# Selecting among crystals of two elements by minimum direct gap

Which of 11 crystals of two elements has a minimum direct gap of 4.17 eV, within 0.10 eV? To answer this, the minimum direct gap is calculated for one candidate at a time with PBE in GPAW. For each candidate, the formation energy is already known from previous calculations and is tabulated below.

| candidate | formation energy (eV/atom) |
|---|---|
| Si7Sn (Pm) | 0.07 |
| GaAs (wurtzite) | -0.34 |
| Si3Ge5 (Cm) | 0.04 |
| CdSe (zinc blende) | -0.63 |
| PtO2 (Pnnm) | -0.47 |
| ZnS (zinc blende) | -0.82 |
| SrO (rock salt) | -2.70 |
| Y2O3 (C2/m) | -3.55 |
| CdS (wurtzite) | -0.66 |
| MgSe (wurtzite) | -1.26 |
| Nb2S5 (Pbam) | -0.66 |

The choice is guided by earlier results for crystals of two elements: within that group, those with a higher formation energy mostly show a smaller minimum direct gap. For Nb2S5, the first candidate, the minimum direct gap comes out at 0.39 eV. Too low, so the search moves to a lower formation energy. Y2O3, at -3.55 eV/atom, yields 4.24 eV. Being within the tolerance, this crystal satisfies the search, and no further candidates are examined.